## Selecting among crystals of space group C2/m by formation energy

The search asks which of 16 crystals of space group C2/m has a formation energy of -1.151 eV/atom, within 0.050 eV/atom. The formation energy is calculated with r2SCAN in GPAW 26.7.0, one candidate at a time. For every candidate, the mean atomic mass is known in advance and is listed in the following table.

```
candidate    mean atomic mass (u)
LaZrAl8                      44.6
VMoSi4                       43.2
Si3Sn                        50.7
AgAu3Pd2                    151.9
GaAuTe2                     130.5
Zn3Te2Se                     88.4
YSc4AlIn2N8                  39.8
Zn5Te3Se2                    86.8
Ta2VC3                       74.8
Nb5C2N3                      53.1
YSc2N3                       36.8
ScAl4InN6                    29.3
Na6ZnGe2                     38.7
Ti2Mo3                       76.7
Zr4CuAg                      89.4
NbW2Mo3                     124.7
```

Since earlier results for crystals of space group C2/m show that those with a higher mean atomic mass mostly also have a higher formation energy, the mean atomic mass served as a guide in choosing the next candidate.

A first calculation, for LaZrAl8, returns -0.227 eV/atom. The result is too high. A crystal with a lower mean atomic mass is chosen next, namely ScAl4InN6, with 29.3 u, and the calculation gives -1.147 eV/atom. This crystal is the one that was looked for, and the search stopped here.